Searching films with (11-20) faces for a given electron affinity

Out of 13 films with (11-20) faces, we want the one with an electron affinity of 3.44 eV, give or take 0.04 eV. Each candidate gets its own RPBE run in VASP. The geometries here were relaxed with PBEsol first. These calculations used them as they were. The table below shows the band gap for each candidate. We have these from earlier calculations.

| candidate | crystal structure | film | band gap (eV) |
|---|---|---|---|
| GaBP2(11-20) | P3m1 | 3.5 Å | 1.3 |
| Ga2SbAs(11-20) | R3m | 8.3 Å | 0.8 |
| ScAlO3(11-20) | R3c | 10.1 Å | 4.0 |
| Al2AsP(11-20) | R3m | 5.9 Å | 0.3 |
| CuAgBr2(11-20) | R3m | 8.1 Å | 1.2 |
| Ge3Sn(11-20) | R3m | 8.3 Å, H-capped | 0.8 |
| AlGaBi2(11-20) | P3m1 | 4.5 Å | 1.2 |
| InN(11-20) | wurtzite | 3.5 Å | 1.1 |
| CdSnAs2(11-20) | R-3m | 4.0 Å | 1.2 |
| Zn2SeS(11-20) | R3m | 7.8 Å | 2.3 |
| SiGeSn2(11-20) | R3m | 6.4 Å, H-capped | 1.2 |
| CdPbSe2(11-20) | R-3m | 8.3 Å | 1.1 |
| AlIn2P2N(11-20) | P3m1 | 5.8 Å | 0.7 |

Earlier results for films with (11-20) faces show a pattern. Those with a larger band gap mostly have a smaller electron affinity. We use that to pick the next candidate. The first run is Al2AsP(11-20), and it gives 5.03 eV. The value is too high, so we move to a larger band gap. We take Zn2SeS(11-20) (2.3 eV) and get 3.41 eV. Good. This is the crystal we wanted.